In this example, the strain along [010] under uniaxial stress is sought at which the volume per atom of Y2VGaO7 (Cm) reaches 14.897 Å³, within 0.007 Å³. The question is answered by calculations with SevenNet-l3i5 in SevenNet. Calculations can be run only at the following settings: -2.25, -1.5, -0.75 and 0 %.

The search is started at 0 %, where 14.947 Å³ is obtained. So far the result is too high. It is known that stretching a crystal usually gives it more volume. Accordingly, -0.75 % is tried next, and 14.918 Å³ is obtained. A linear estimate from the last two runs puts the target at about -1.29 %. Since the nearest setting that can be used is -1.5 %, the next run is made there. It gives 14.884 Å³. The target of 14.897 Å³ lies between the results for the neighbouring settings -1.5 % and -0.75 %, but neither result is within the tolerance. No setting meets the target. The closest is -1.5 %, with 14.884 Å³. A straight line between the two results reaches the target at about -1.21 %.